This search examines 13 crystals of four elements for an elastic constant C13 of 112 GPa, with a tolerance of 4 GPa. Each candidate is calculated individually with PET-OMAD-S, using UPET.

Values of the volume per atom from earlier calculations are listed below for all candidates.

| candidate | volume per atom (Å³) |
|---|---|
| Sc2Zn2P2C (P-6m2) | 16.546 |
| HfTiTaN3 (P3m1) | 10.389 |
| La2AgPtGe2 (P-6m2) | 22.453 |
| ZnPb3Se2S2 (I4/mmm) | 24.947 |
| Sc2GaIn2N5 (R-3m) | 11.355 |
| ZrAgTeSe (R3m) | 22.896 |
| ZnBeTeSe (R3m) | 22.194 |
| GaAgSnS4 (I-4) | 23.258 |
| La2Cu2SnPb (P-6m2) | 24.102 |
| ZrHfTiN3 (I4mm) | 10.927 |
| ReWTeSe9 (P3m1) | 25.600 |
| CsCaIBr2 (P4/mmm) | 38.817 |
| KSn2PCl6 (P4/mmm) | 29.690 |

Since earlier results for crystals of four elements show a lower elastic constant C13 mostly where the volume per atom is larger, the candidates are chosen with this in view.

La2AgPtGe2 is calculated first. Its elastic constant C13 is 60 GPa. Since the result is too low, the search moves to a smaller volume per atom. The candidate Sc2Zn2P2C, whose volume per atom is 16.546 Å³, gives 37 GPa. Against the expected tendency, Sc2Zn2P2C gives a value further from the target. This shows that the volume per atom alone does not determine the outcome, and the search proceeds. Since the result is too low, the search moves to a smaller volume per atom. The candidate HfTiTaN3, whose volume per atom is 10.389 Å³, gives 231 GPa. According to a linear estimate based on the last two results, the target corresponds to a volume per atom of about 14.166 Å³. Sc2GaIn2N5, at 11.355 Å³, is the closest candidate remaining and gives 95 GPa. As the result falls short of the target, the next candidate should have a smaller volume per atom. ZrHfTiN3, at 10.927 Å³, is chosen and yields 111 GPa. This result matches the target within the tolerance, so the crystal is the one being looked for. The search required five runs.